## Finding the biaxial strain in the (001) plane that gives NiPt3Si4 (Pm) the wanted strain normal to the plane

This section looks for the biaxial strain in the (001) plane that brings the strain normal to the plane of NiPt3Si4 (Pm) to -2.4 % within 0.3 %. Each run is a MACE-MPA-0 calculation in MACE 0.3.16. Calculations are limited to this set: -2.4, -1.2, +1.2 and +2.4 %.

The first run, at -2.4 %, gives 2.7 %.

The result so far is too high. Since a crystal that is stretched in a plane usually gets thinner across it, the next run uses -1.2 %, which gives 1.3 %.

From the last two runs, a linear estimate puts the target at roughly +2.0 %. We run at +2.4 %, as close as we can get, and obtain -2.5 %.

That is close enough to -2.4 %, and the search ends after three runs.